Target: an electron affinity of 3.807 eV, within 0.020 eV, among 14 films that contain antimony. Each candidate is calculated with SCAN in VASP 6.6.1, one after the other. Before these calculations, all structures had been relaxed with PBEsol.

The following table lists the band gap for each candidate, taken from earlier calculations.

| candidate | crystal structure | film | band gap (eV) |
|---|---|---|---|
| Ga5In3Sb2N10(11-20) | – | 8 Å, Sb at the surface | 1.577 |
| OsSbSe(100) | P2_1/c | 11.7 Å | 0.220 |
| Al3Sb2P(100) | Cmc2_1 | 12.5 Å | 1.437 |
| Ga3Sb2As(100) | I-4m2 | 8.5 Å | 0.514 |
| Al6SbAs5(10-10) | P31m | 12.2 Å | 1.635 |
| GaAlSb2(11-20) | R3m | 8.7 Å | 0.742 |
| Al2SbAs(11-20) | R3m | 12.6 Å | 0.869 |
| GaSb(110) | zinc blende | 4.3 Å | 0.967 |
| AlIn2Sb3(11-20) | P3m1 | 9.1 Å | 0.874 |
| Bi3SbTe3Se3(010) | Cm | 8.5 Å | 0.851 |
| AlGaInSb3(11-20) | P3m1 | 8.9 Å | 0.813 |
| Al2In3SbP4(010) | Cm | 4.1 Å | 1.910 |
| NaLiSb2Se4(010) | Cm | 5.7 Å | 0.613 |
| InSb(110) | zinc blende | 13.9 Å | 0.585 |

The choice of candidate follows a trend from earlier results for films that contain antimony: where the band gap is larger, the electron affinity is mostly smaller.

For Ga3Sb2As(100), the first candidate, the result is 4.157 eV. Too high. The next candidate, GaSb(110), has a larger band gap of 0.967 eV and gives 3.945 eV. From the last two results, a linear estimate puts the target at about 1.262 eV in band gap. Among those left, Al3Sb2P(100) is nearest at 1.437 eV, and its result is 3.930 eV. To lower the result, the search moves to a larger band gap, choosing Al6SbAs5(10-10) (1.635 eV). Its result is 3.845 eV. Since the value is above the target, a crystal with a larger band gap is chosen next. This is Al2In3SbP4(010), at 1.910 eV, and it gives 3.805 eV. That is within the tolerance, which ends the search with this crystal.